# Finding the pressure that gives TaVO5 (Cmmm) a chosen lattice parameter c

Using PBEsol in SIESTA 5.4.2, we search for the pressure at which the lattice parameter c of TaVO5 (Cmmm) comes to 7.1810 Å, allowing a deviation of 0.0020 Å. The calculations cover only the settings 0, 1.5, 3, 4.5 and 6 GPa.

A first calculation at 0 GPa returns 7.1928 Å. The value so far is too high. Since pressure usually shortens the lattice parameters, the next run moves to 1.5 GPa, which gives 7.1811 Å. Here the result reaches the target of 7.1810 Å within the tolerance, and the search ends.